This workflow searches for the share of Te replaced by S that brings the maximum zone-centre vibration frequency of ZnTe (zinc blende) to 257.89 cm⁻¹ (tolerance 5.00 cm⁻¹). Each run is a PBEsol calculation in VASP 6.6.1. No intermediate settings are available, as runs are limited to 0, 25, 50, 75 and 100 %.

The search begins with a run at 100 %. The result is 323.23 cm⁻¹. The first run used a setting at the end of the available range, and its result was too high. Only settings on one side therefore remain, and the next to try is 50 %, which gives 272.64 cm⁻¹. Drawing a straight line through the two most recent points suggests about 35 %. The closest setting that can be used is 25 %, yielding 260.88 cm⁻¹. As this falls within the tolerance, the search is complete after three runs.